Among 8 crystals of two elements, the one with a minimum direct gap of 0.966 eV, within 0.080 eV, was sought. The minimum direct gap was calculated for one candidate at a time at the WC level with Elk 10.4.9. The atomic positions and cell parameters had been optimized with HSE06 before these calculations were performed.

The candidates are listed below together with their known mean atomic mass.

| candidate | structure | mean atomic mass (u) |
|---|---|---|
| BaO | rock salt | 77 |
| SiGe | zinc blende | 50 |
| ZnTe | P6_422 | 96 |
| WO3 | ReO3 type | 58 |
| ZnO | rock salt | 41 |
| CaF2 | fluorite | 26 |
| CdS | wurtzite | 72 |
| Nb2O5 | C2/m | 38 |

Earlier results for crystals of two elements show that those with a higher mean atomic mass mostly have a smaller minimum direct gap. This trend was used to guide the choice of candidates.

The search was started with WO3, giving 1.655 eV. The value being above the target, the next candidate was CdS, which has a higher mean atomic mass (72 u). It gave 0.999 eV. This crystal is therefore the one that was sought, and the search was ended.